Using PBEsol in Quantum ESPRESSO, we calculate the density of one candidate after another from 11 crystals that contain arsenic until one comes within 0.09 g/cm³ of 5.58 g/cm³. For each candidate we already know the mean atomic mass, as listed below.

```
candidate     structure  mean atomic mass (u)
Zn2CdAs2          P-42m                  78.6
AlGaIn2SbAs3         Cm                  84.1
In4As3P             R3m                  89.4
AlBAs2             P3m1                  46.9
Al2SbAs          Pmn2_1                  62.7
Ga5InSb5As         Pmm2                  95.6
Ga7Sb3As4           R3m                  82.4
BaAgAs            P-6m2                 106.7
Al2InAsN2          P3m1                  45.3
Hg3As2            Pn-3m                 150.3
Ga3SbAsP           P3m1                  72.8
```

The choice is guided by earlier results for crystals that contain arsenic, in which those with a higher mean atomic mass mostly have a higher density as well.

Starting with Hg3As2, we obtain a density of 9.39 g/cm³. The result is above the target. We therefore move to a lower mean atomic mass and take Ga3SbAsP (72.8 u), which gives 5.11 g/cm³. Assuming a straight line through the last two results gives an estimated mean atomic mass of 81.3 u. Of the candidates still open, Ga7Sb3As4, with 82.4 u, is closest. It gives 5.43 g/cm³. The last two results, taken on a straight line, point to a mean atomic mass of about 86.9 u. We therefore take In4As3P, whose mean atomic mass of 89.4 u is nearest, and obtain 5.40 g/cm³. With In4As3P the value moved in the wrong direction, which shows that mean atomic mass does not decide everything. The search continues. As the result lies below the target, the next choice is Ga5InSb5As, with a higher mean atomic mass of 95.6 u. It gives 5.58 g/cm³. That matches the target, 5.58 g/cm³, and the search ends here.